Which of 14 crystals that contain lanthanum has a volume per atom of 12.8 Å³, within 0.4 Å³? Candidates were calculated one after another with r2SCAN in VASP.

Known values of the mean atomic mass for all candidates are given in the following table.

| candidate | structure | mean atomic mass (u) |
|---|---|---|
| LaMgScO4 | I4mm | 38.88 |
| NaLaSn2O6 | Imm2 | 49.53 |
| LaGeNO2 | Pmma | 51.51 |
| Li2La2Si3O10 | I4/mmm | 31.53 |
| La2ZrS2N2 | P-6m2 | 65.88 |
| La3CdHg2 | P-3m1 | 155.05 |
| La4Ni3O8 | I4/mmm | 57.31 |
| LaAl2 | cubic Laves | 64.29 |
| LaYZr2O7 | Imma | 47.48 |
| KNaLa2Sn4O12 | I4/mmm | 50.34 |
| La2LuAlO6 | C2/m | 57.58 |
| La3VO6 | P-62m | 56.37 |
| La2Ni3 | Cmce | 90.78 |
| KLaZr2O6 | Amm2 | 45.64 |

Guided by earlier results for crystals that contain lanthanum, candidates were chosen on the basis that a higher mean atomic mass mostly goes with a larger volume per atom among them.

1. The first candidate, La3CdHg2, gives a volume per atom of 29.8 Å³.
2. Next, La2LuAlO6 was chosen for its lower mean atomic mass of 57.58 u, since the previous value was too high. It yields 12.8 Å³.

Accordingly, this is the crystal being sought, found after two runs.